## Finding the pressure at which SnC (P6_3mc) attains a chosen band gap

I sought the pressure at which the band gap of SnC (P6_3mc) reaches 1.41 eV within 0.03 eV, using PBEsol calculations in the unnamed code. Calculations can be carried out only at the following settings: 0, 4, 8, 12 and 16 GPa.

The first run, at 12 GPa, gave 1.28 eV. The result is too low, but one point cannot show the direction of change, so I added a run at 8 GPa. This gave 1.16 eV. A straight line through the last two runs reaches the target at about 16.3 GPa. The nearest available setting is 16 GPa, which gave 1.39 eV. This is close enough to 1.41 eV to fall within the tolerance, so no further runs were needed.